For MgZn7Se2S6 (P3m1), we look for the biaxial strain in the (0001) plane that brings the in-plane stress to -4.91 GPa, to within 0.40 GPa, using r2SCAN calculations in VASP 6.6.1. The available settings are limited to -3, -1.5, +1.5 and +3 %.

At +1.5 %, the first result is 2.09 GPa. The value so far is too high. Since more stretching needs more tensile stress, the next run uses -3 %, which gives -4.78 GPa. Close enough to -4.91 GPa, so no further runs are needed.